For MgTi2O5 (Cmcm), the question is which biaxial strain in the (001) plane gives an in-plane stress of 5.1 GPa within 0.6 GPa. It is answered with PBE calculations, run in VASP 6.6.1. Runs are possible at -2, -1, +1 and +2 %, and not at any setting in between.

Starting at +1 %, the calculation gives 3.4 GPa. It is known that more stretching needs more tensile stress. As the value obtained so far is too low, the search moves to +2 %, and the result there is 6.6 GPa. Between +1 % and +2 %, two neighbouring settings, the result passes the target of 5.1 GPa, yet neither run lands within the tolerance. The best available setting is +2 %, which gives 6.6 GPa. Joining the two results with a straight line suggests about +1.5 %.